The biaxial strain in the (010) plane that gives LuScSi2O7 (C2) a chosen strain normal to the plane

The question here is at which biaxial strain in the (010) plane the strain normal to the plane of LuScSi2O7 (C2) reaches −0.9 %, within 0.2 %. It is answered with PBE calculations in CP2K. For this question the available runs cover -1.6, -0.8, +0.8 and +1.6 % only.

Starting at −0.8 %, the calculation gives 0.8 %.

So far the result is too high. It is known that a crystal that is stretched in a plane usually gets thinner across it, so +0.8 % is the natural next step, and it gives −0.8 %. The result lies within the allowed deviation from the target, so the search ends after two runs.